Search over 14 crystals of space group Cm for an effective hole mass of 0.55 mₑ, within 0.04 mₑ. Method: r2SCAN. Program: VASP. One candidate per run. Known band gap, taken from earlier calculations, per candidate:

| candidate | band gap (eV) |
|---|---|
| Y2AlGa3N6 | 2.07 |
| AlGa4InAs5P | 1.00 |
| Al2InBN4 | 2.54 |
| AlGa2Cd3As3Se3 | 0.96 |
| Mg3Zn2HgSe2S4 | 1.79 |
| Ge3Sb2Te3Se3 | 0.52 |
| Zn5Te4Se | 1.64 |
| AlGaIn3As3P2 | 0.87 |
| MnCdTe2 | 1.70 |
| AlGaIn8As10 | 0.31 |
| AlIn4SbAs4 | 0.38 |
| ScAl2InSe6 | 1.32 |
| In8AsP7 | 0.90 |
| AlIn5As3P3 | 0.76 |

Earlier results for crystals of space group Cm show that a larger band gap mostly goes with a larger effective hole mass. This guides the choice.

Al2InBN4 is calculated first. It gives 0.80 mₑ. Too high. Next is a crystal with a smaller band gap, Y2AlGa3N6 at 2.07 eV. Result: 1.26 mₑ. For Y2AlGa3N6, the value moved the wrong way. The band gap is not the only factor. The search goes on. We are above the target. So we look for a smaller band gap. AlGaIn3As3P2, at 0.87 eV, gives 0.36 mₑ. Linear estimate: a band gap of about 1.12 eV. Nearest remaining candidate: AlGa4InAs5P, with 1.00 eV. Result: 0.15 mₑ. The rule of thumb fails for AlGa4InAs5P. Its result lies further from the target. Other things than the band gap matter too. Search continues. Since the result lies below the target, MnCdTe2 comes next, with a larger band gap of 1.70 eV. Its value is 0.35 mₑ. That is too low. So the next candidate has a larger band gap: Mg3Zn2HgSe2S4, with 1.79 eV. It gives 0.54 mₑ. That matches 0.55 mₑ. Search done after six runs.